Here the search runs over crystals, not settings: 11 crystals that contain cadmium, each calculated in turn with MACE-MPA-0 in MACE, until one has a formation energy of −1.648 eV/atom within 0.070 eV/atom.

The table below lists the mean nearest-neighbour distance of every candidate, taken from earlier calculations.

```
candidate,mean nearest-neighbour distance (Å)
In2CdTe2Se2 (Aem2),2.706
CdZnS2 (Ima2),2.413
Ba3CdO4 (Pm-3m),2.717
Mg2CdO3 (Cm),2.024
MgAlGa3CdO8 (R3m),1.986
MnZnCd2Te4 (Cm),2.766
Mg2ZnCdTe4 (Pm),2.766
MgZnCd2Se2S2 (P3m1),2.492
Zn2CdCu2O5 (R3m),2.010
InCd2P (Cmcm),2.796
MgZnCd2O4 (Amm2),2.061
```

For crystals that contain cadmium, earlier results suggest that the formation energy is mostly higher when the mean nearest-neighbour distance is larger. We let this guide the search. Starting with InCd2P, we get a formation energy of 0.063 eV/atom. The result is above the target, so we move to a smaller mean nearest-neighbour distance. The crystal MgZnCd2O4, at 2.061 Å, gives −1.632 eV/atom. So this is the crystal we wanted, found after two runs.